Our goal here is an in-plane stress of −1.87 GPa for Bi2SeO2 (I4/mmm), within 0.30 GPa. We vary the biaxial strain in the (001) plane and calculate each setting with PBEsol in VASP 6.6.1. The runs are limited to -1.6, -0.8, +0.8 and +1.6 %, and nothing in between.

Our first try is at +0.8 %, and it comes out at 1.60 GPa.

Right now we are too high. Here the physics helps: more stretching needs more tensile stress. That points us to −0.8 %, which gives −1.71 GPa.

We are within the tolerance now, so we can stop. In total it takes two runs.